At which pressure does the minimum direct gap of Ga5InAs3P3 (P3m1) reach 1.361 eV, within 0.020 eV? Calculations with HSE06@PBE in GPAW answer this. Geometries come from a prior relaxation with PBE. Calculations are available only at 0, 1.5, 3 and 4.5 GPa.

At 4.5 GPa, the first result is 1.630 eV. Since the first run, at an extreme setting, came out too high, only the settings on one side remain. Setting 3 GPa follows and gives 1.514 eV. A linear estimate from the last two runs puts the target near 1.0 GPa. The closest setting available is 1.5 GPa, which gives 1.363 eV. The result is within the tolerance, so the search stops here, after three runs.